The task is to find a crystal among 9 crystals that contain gallium whose formation energy is -1.51 eV/atom. A deviation of 0.03 eV/atom is allowed. We calculate one candidate after another with PBE in VASP. The table below lists the candidates with their known mean atomic mass.

```
candidate    structure  mean atomic mass (u)
AlGaSeO6       P-42_1m                    30
AlGaPN              Pc                    35
Y2GaBN4             Cm                    39
Al3Ga3In2N8         Cm                    39
Al5GaSb6          Pmm2                    78
ErGa6Fe6          Immm                    71
Ga5As2P2N           Pm                    57
GaNi5Hg4          P4/m                   117
Al5GaP6             Cm                    33
```

Among crystals that contain gallium, a higher mean atomic mass mostly goes with a higher formation energy. This is known from earlier results. It guides the choice of candidates.

The first candidate is ErGa6Fe6. Its formation energy comes out as -0.32 eV/atom. Too high. We move to a lower mean atomic mass and choose AlGaSeO6 (30 u). The result is -1.52 eV/atom. This crystal meets the tolerance. The search ends after two runs.